The target is an effective hole mass of 2.32 mₑ, with a tolerance of 0.04 mₑ, and the candidates are 13 crystals that contain silicon. Their effective hole mass is calculated individually with PBEsol+D3 in SIESTA 5.4.2.

Values of the band gap are available for every candidate from prior calculations. They are given in the table.

<table>
<tr><th>candidate</th><th>structure</th><th>band gap (eV)</th></tr>
<tr><td>SiBPN4</td><td>R3</td><td>3.959</td></tr>
<tr><td>ZnCdSi2As4</td><td>I-4</td><td>1.000</td></tr>
<tr><td>SiSnC2</td><td>R3m</td><td>0.822</td></tr>
<tr><td>ZnSiN2</td><td>R3m</td><td>0.880</td></tr>
<tr><td>Si2SnN4</td><td>P2_1/m</td><td>2.199</td></tr>
<tr><td>Si4GeSnN8</td><td>Pm</td><td>2.682</td></tr>
<tr><td>SiGe3O8</td><td>Immm</td><td>1.910</td></tr>
<tr><td>CaSiO3</td><td>cubic perovskite</td><td>3.837</td></tr>
<tr><td>SiC</td><td>zinc blende</td><td>1.234</td></tr>
<tr><td>Si4SnC5</td><td>I-4m2</td><td>1.010</td></tr>
<tr><td>ZnSiN2</td><td>Pna2_1</td><td>3.638</td></tr>
<tr><td>CaSi2O5</td><td>C2/c</td><td>5.027</td></tr>
<tr><td>Ca6Si2SO</td><td>C2/m</td><td>0.547</td></tr>
</table>

For crystals that contain silicon, previous calculations indicate that the effective hole mass is mostly larger where the band gap is larger. The candidates are selected on this basis.

1. The first candidate is ZnCdSi2As4, whose effective hole mass comes out as 0.17 mₑ.
2. Too low a result calls for a larger band gap. The candidate SiBPN4, at 3.959 eV, gives 1.10 mₑ.
3. Being below the target, the result points to a crystal with a larger band gap. For CaSi2O5, with 5.027 eV, the calculation gives 2.34 mₑ.

This crystal is therefore the one sought, and the search ends.